**Searching crystals of the CdI2 type for a wanted lattice parameter c**

The target was a lattice parameter c of 6.799 Å, within 0.070 Å. The candidates were 11 crystals of the CdI2 type. I calculated one at a time, with r2SCAN+rVV10 in the unnamed code. These are the known mean atomic masses of the candidates:

| candidate | mean atomic mass (u) |
|---|---|
| ZrS2 | 52 |
| SiSe2 | 62 |
| FeBr2 | 72 |
| NiSe2 | 72 |
| ZrSe2 | 83 |
| SnCl2 | 63 |
| SiTe2 | 94 |
| CoBr2 | 73 |
| HfO2 | 70 |
| SiO2 | 20 |
| SiS2 | 31 |

Earlier results help here. For crystals of the CdI2 type, those with a higher mean atomic mass mostly show a larger lattice parameter c. So the mean atomic mass guides the search.

I started with HfO2, which gave 4.556 Å.

That is too low, so I picked a crystal with a higher mean atomic mass: SiTe2, at 94 u. It gave 6.762 Å.

That matches 6.799 Å within the tolerance. This is the one. It took two runs.